For CdSe (wurtzite), find the share of Se replaced by Te that gives a lattice parameter c of 7.29 Å, within 0.02 Å. Method PBEsol, program VASP. Runs are possible only at 0, 25, 50, 75 and 100 %.

Start at 25 %, giving 7.16 Å.

Too low. A second run at 50 % shows which way to go. It gives 7.28 Å. This lies within tolerance. No further runs are needed.